# Finding the pressure that gives Al3In3P2N4 (P3m1) a chosen lattice parameter c

For Al3In3P2N4 (P3m1), what pressure gives a lattice parameter c of 17.775 Å within 0.020 Å? Calculations with r2SCAN, done in VASP, will tell us. Runs were not possible at arbitrary settings. We could use 0, 3, 6 and 9 GPa and no others.

The first run, at 0 GPa, gives 17.838 Å.
The result so far is too high. Since pressure usually shortens the lattice parameters, the next setting should lie on the side that corrects this, so we ran 6 GPa, which gave 17.636 Å.
From a linear estimate based on the last two runs, about 1.9 GPa should reach the target. The closest setting available is 3 GPa, giving 17.732 Å.
The target of 17.775 Å falls between the results of the neighbouring settings 0 GPa and 3 GPa. Because neither result is within the tolerance and there is nothing in between to try, the search ends here. The closest result, 17.732 Å, comes from 3 GPa. A straight-line estimate between the two gives about 1.8 GPa.